It is asked at which strain along [100] under uniaxial stress the mean nearest-neighbour distance of Ti2W5 (Fmmm) reaches 2.7353 Å, within 0.0008 Å. The question is answered by calculations with EAM in LAMMPS 22 Jul 2025. The settings open to calculation are restricted to -1, 0, +1 and +2 %.

A value of 2.7295 Å results from the first run, at 0 %. The value obtained so far is too low. Since stretching a crystal usually moves its atoms apart, the next run is made at +2 %, which gives 2.7370 Å. With the target enclosed by the runs at 0 % and +2 %, the intermediate setting +1 % is chosen next. It gives 2.7332 Å. Between +1 % and +2 %, which are adjacent among the available settings, the result passes through the target of 2.7353 Å. Neither setting, however, gives a value within the tolerance. The nearest value, 2.7370 Å, is found at +2 %, and a straight line between the two results meets the target at about +1.6 %.